The mean nearest-neighbour distance of IrW (Cmmm) as a function of shear strain between [001] and [100], with a search for a target value

For IrW (Cmmm), I want the shear strain between [001] and [100] that puts the mean nearest-neighbour distance at 2.6689 Å, within 0.0005 Å. The runs use PBEsol in the unnamed plane-wave code. My calculations cover 0, +1.5, +3 and +4.5 % and nothing else.

I start at 0 %, which gives 2.6702 Å.

At the extreme setting used first, the computed value is too high. The remaining settings lie on a single side, and +1.5 % is taken next. It gives 2.6687 Å.

That is close enough to the target of 2.6689 Å, and the search ends here.

Interpolating between the runs, I estimate that exactly 2.6689 Å lies at about +1.30 %.